This search looks for the share of Hf replaced by Zr that brings the volume per atom of HfO2 (Pca2_1) to 11.471 Å³ (tolerance 0.020 Å³). Calculations use PBE in VASP. The available settings are limited to 0, 25, 50, 75 and 100 %, and the answer must be sought among these.

At 25 % the first run comes out at 11.342 Å³. That is too low, and one run doesn't show which way to go, so we tried 75 % next. It gives 11.520 Å³. Drawing a straight line through the last two points puts the target near 61 %. So next is 50 %: 11.431 Å³. The target of 11.471 Å³ falls between the results for 50 % and 75 %, two neighbouring settings, but neither is within the tolerance. The closest is 50 %, at 11.431 Å³. A straight line between the two results reaches 11.471 Å³ at about 61 %.